The target is a band gap of 0.96 eV, within 0.08 eV. There are 11 crystals of space group P-3m1 to choose from. Candidates are calculated one by one, using HSE06 in VASP. These calculations used fixed structures. They had been relaxed earlier with PBE+D3(BJ).

Each candidate comes with a known mean atomic mass. The values are listed here.

```
candidate   mean atomic mass (u)
Ga2TeSe                     86.5
Sc2SeS2                     46.6
ZrSnTe4                    120.1
GaInS2                      62.2
Sn2Se3S                     84.4
GaInTe2                    109.9
GaInSe2                     85.6
SiSn3Se6S2                  76.8
GaTlTeSe                   120.2
HfZnAl2O6                   39.4
WTeSe                      130.1
```

For crystals of space group P-3m1, earlier results link two properties. When the mean atomic mass is higher, the band gap is mostly smaller. The search follows this trend.

First comes Sc2SeS2. Its result is 1.82 eV.

The result is above the target. A crystal with a higher mean atomic mass is needed. SiSn3Se6S2 has a mean atomic mass of 76.8 u, and it gives 0.99 eV.

This crystal meets the target of 0.96 eV. The search is complete.